Matching the band gap of Ge3SnSe3S (Pm) to a target by changing the strain along [010] under uniaxial stress

At which strain along [010] under uniaxial stress does the band gap of Ge3SnSe3S (Pm) reach 0.68 eV, within 0.01 eV? We answer this with LDA calculations in FLEUR. Before these calculations, all structures had been relaxed with rev-vdW-DF2. Calculations can be done at 0, +1.2, +2.4 and +3.6 % only.

First run: 0 %, giving 0.61 eV. The search started at an end of the range. That result is too low. The remaining settings all lie on one side. We run +1.2 % next and obtain 0.64 eV. Drawing a straight line through the last two results gives about +2.8 %. At +2.4 %, the nearest setting, the result is 0.68 eV. That is close enough to 0.68 eV. No further runs are needed.